At which pressure does the lattice parameter a of CaSiO3 (cubic perovskite) reach 3.5612 Å, within 0.0030 Å? Calculations with HSE06 in VASP 6.6.1 answer this. Sampling is restricted to 0, 3, 6 and 9 GPa, with nothing in between.

With 0 GPa as the starting point, the value is 3.5699 Å.

It is known that pressure usually shortens the lattice parameters. With the current value too high, that points to 3 GPa, and the run there gives 3.5556 Å.

Between 0 GPa and 3 GPa lies the target, 3.5612 Å, but neither of these neighbouring settings comes within the tolerance. 3 GPa gives the closest result, 3.5556 Å. Interpolating linearly between the two results gives an estimate of about 1.8 GPa.